Calculations with LAK in VASP were used to find which of 13 crystals of three elements has a minimum direct gap of 2.9 eV, within 0.1 eV. We calculated one candidate at a time. The geometries come from an earlier relaxation with rev-vdW-DF2. The mean atomic mass of each candidate is already known and is listed below.

```
candidate  structure  mean atomic mass (u)
ZnSnSe2        P-6m2                  85.5
Pb3TeO6         Cmcm                  84.5
SrIBr           P3m1                  98.1
GeBi2Se4         R3m                 115.2
Sn2OF2          C2/m                  58.3
Sc2Ge2S5       P-3m1                  43.9
ScBN2           P3m1                  20.9
W3MoTe8        P-6m2                 139.0
B2SeC           P3m1                  28.2
W3MoSe8         Pmm2                 106.6
Zn3GeO4          R3m                  41.6
SnSb2Te4        R-3m                 124.7
MgGeO2          P4mm                  32.2
```

Earlier results for crystals of three elements show that those with a higher mean atomic mass mostly have a smaller minimum direct gap. This trend guides the choice of candidates.

1. For the first candidate, W3MoTe8, the minimum direct gap came out as 1.0 eV.
2. Since the value was below the target, we chose a crystal with a lower mean atomic mass. The choice was Pb3TeO6, at 84.5 u, which gave 1.3 eV.
3. The value was too low. The next candidate, Zn3GeO4, has a lower mean atomic mass of 41.6 u, and it gave 1.4 eV.
4. With the result below the target, we turned to ScBN2, whose mean atomic mass of 20.9 u is lower. It yielded 2.9 eV.

It is therefore the crystal that was looked for. The search required four runs.